Which of 12 crystals of space group P3m1 that contain nitrogen has a density of 3.3 g/cm³, to within 0.1 g/cm³? Candidates are calculated one after another with PBE+D3 in CP2K.

Each candidate is listed below with its previously known mean atomic mass.

```
candidate,mean atomic mass (u)
AlBN2,16.45
Al2In4Sb3N3,76.71
AlIn3As3N,76.28
GaInAsN,68.37
GaBPN,31.38
Ga2InSbN2,67.34
Ga2AsN,57.09
InBPN,42.65
AlBPN,20.69
AlGa5PN5,39.72
ZnSiN2,30.37
Al2GaN3,27.62
```

The search is guided by earlier results for crystals of space group P3m1 that contain nitrogen: in these, a higher mean atomic mass is mostly accompanied by a higher density.

For the first candidate, Al2GaN3, the calculation yields 4.2 g/cm³.

That is too high, so the next candidate has a lower mean atomic mass: AlBN2, at 16.45 u. It gives 3.3 g/cm³.

This is close enough to the target of 3.3 g/cm³, and the search concludes with this crystal after two runs.